# Search among films with (110) faces for a set ionisation energy

This memo tracks a search over 10 films with (110) faces. Target ionisation energy: 8.5 eV, within 0.1 eV. Runs use r2SCAN in VASP 6.6.1, one crystal at a time. The input structures had already been relaxed using PBEsol.

Earlier calculations give the band gap of each candidate:

| candidate | crystal structure | film | band gap (eV) |
|---|---|---|---|
| LiZn2AgP2(110) | – | 8 Å, Ag at the surface | 0.8 |
| Zn2SO(110) | P4/mmm | 9.5 Å | 1.1 |
| Si(110) | C2/m | 6.5 Å, H-capped | 2.4 |
| InP(110) | zinc blende | 10.4 Å | 1.3 |
| Li3Al3Cl2F10(110) | – | 9 Å, Cl at the surface | 6.1 |
| BaZnF4(110) | Cmc2_1 | 12.1 Å | 5.3 |
| TiSnS4(110) | Imma | 12.5 Å | 0.7 |
| In2SbP(110) | – | 8 Å, Sb at the surface | 0.7 |
| LuNiSb(110) | half-Heusler | 4.4 Å | 0.2 |
| SnC(110) | zinc blende | 5.3 Å, H-capped | 2.6 |

The choice follows a trend seen in earlier results. For films with (110) faces, those with a larger band gap mostly have a higher ionisation energy.

Start: BaZnF4(110), with an ionisation energy of 6.4 eV.

The result is below target. We move to a larger band gap and pick Li3Al3Cl2F10(110) (6.1 eV). Result: 8.5 eV.

This is the crystal that was looked for. The search ends after two runs.